Target: a transverse speed of sound of 3.277 km/s within 0.080 km/s. Candidates: 10 crystals that contain oxygen. Calculations: SevenNet-l3i5+D3(BJ), SevenNet 0.13.0, one at a time. The table gives the known mean atomic mass of each candidate.

| candidate | mean atomic mass (u) |
|---|---|
| Mg4Al6SO12 (I-43m) | 21.0 |
| ScAl2GaO6 (P-3m1) | 26.5 |
| ZrTiZn2O6 (R3) | 36.6 |
| AlInO3 (Cm) | 38.0 |
| GdScO3 (Pnma) | 50.0 |
| YSc2AlO6 (P-6m2) | 30.2 |
| LiTaNbAgO6 (R3) | 48.5 |
| MgHf2CdO6 (R3) | 59.0 |
| Mg4ZnO5 (R-3m) | 24.3 |
| ScGaIn2O6 (R3) | 44.0 |

In earlier results for crystals that contain oxygen, the transverse speed of sound is mostly lower where the mean atomic mass is higher. This is used to select among the candidates. Run 1, LiTaNbAgO6: 1.911 km/s. The result falls short of the target. Next: YSc2AlO6, whose mean atomic mass is lower (30.2 u). Result: 3.607 km/s. The linear estimate for the mean atomic mass is about 33.8 u, and of the remaining candidates ZrTiZn2O6 comes nearest, with 36.6 u. It gives 3.390 km/s. Linear estimate from the last two results: mean atomic mass about 39.9 u. Closest remaining candidate: AlInO3, at 38.0 u. Result: 3.283 km/s. This meets the target of 3.277 km/s, so the search ends with this crystal.